# Which of the crystals that contain indium meets the band gap requirement

We calculate the band gap of 12 crystals that contain indium one by one with r2SCAN+rVV10 in VASP until one lands within 0.070 eV of 0.900 eV. These calculations use structures previously relaxed with PBEsol. The following table gives the mean atomic mass of every candidate.

```
candidate   structure  mean atomic mass (u)
AlGaIn2S6          R3                  51.9
YInO3             R32                  50.3
AlGaIn2N4          Pm                  47.8
Al2GaInSb4         Pm                  90.7
AlInAs2           R3m                  72.9
Ga2InBi2P       I-4m2                 117.2
In2TeC            R3m                  92.3
InHgO            Cmme                 110.5
Sc3In2N5         R-3m                  43.5
AlIn3P4         I-42m                  61.9
In3AgAu            C2                 129.9
GaInCdTe4         I-4                 115.3
```

The choice draws on earlier results for crystals that contain indium: where the mean atomic mass is higher, the band gap is mostly smaller.

The first candidate is Sc3In2N5, with a band gap of 1.062 eV. That is too high, so the next candidate has a higher mean atomic mass: AlGaIn2N4, at 47.8 u. It gives 0.879 eV. This crystal fits the target of 0.900 eV, and the search stops here.